**Looking through crystals that contain arsenic for the right elastic constant C33**

To find which of 9 crystals that contain arsenic has an elastic constant C33 within 4.0 GPa of 234.6 GPa, I calculated the candidates in turn with PET-MAD-S 1.6+D3(BJ), using UPET.

Here is the volume per atom for each candidate, taken from earlier calculations:

| candidate | structure | volume per atom (Å³) |
|---|---|---|
| TaAs | I4_1md | 17.02 |
| ZnCdAsBr | R3m | 28.03 |
| CdGeAs2 | I-42d | 24.86 |
| LiAsCl6 | R-3 | 21.68 |
| AlGa3Sb3As | R3m | 26.90 |
| In6As5P | P3m1 | 27.54 |
| AlInAsP | P3m1 | 23.94 |
| Al5AsP4 | R3m | 20.69 |
| InAs | wurtzite | 27.99 |

For crystals that contain arsenic, previous results suggest that a larger volume per atom tends to mean a lower elastic constant C33, and I picked candidates accordingly.

The first candidate was LiAsCl6. Its elastic constant C33 is 52.1 GPa. That was too low. I tried TaAs next, with a volume per atom of 17.02 Å³, which is smaller, and found 234.4 GPa. So this one fits, and I did not need to look further.